The goal is the thickness of a film with (001) faces that brings the minimum direct gap of NaH (rock salt) to 4.18 eV, with a tolerance of 0.03 eV. The runs use rSCAN in VASP. Before these calculations, we relax all crystal structures with r2SCAN. We can run calculations only at 7.2, 12, 16.8 and 21.5 Å.

We start at 12 Å and obtain 4.41 eV. To find the direction after a result above the target, we run at 16.8 Å and obtain 4.26 eV.

The result moves toward the target but falls short, so we continue to 21.5 Å and obtain 4.18 eV. The result matches the target of 4.18 eV within the tolerance, and the search stops after three runs.